Target: a mean nearest-neighbour distance of 2.132 Å for Sc3InN4 (Pmm2), within 0.001 Å. To get there, the biaxial strain in the (001) plane is changed and each run is calculated in the unnamed plane-wave code with r2SCAN. We can set up runs at 0, +1, +2 and +3 % and at no other setting.

The first setting tried is 0 %, which gives 2.139 Å. Too high on the first run, which already used an extreme setting. The remaining choices all lie on one side. Trying +2 %: 2.132 Å. That is within the tolerance of the target, so the search stops here.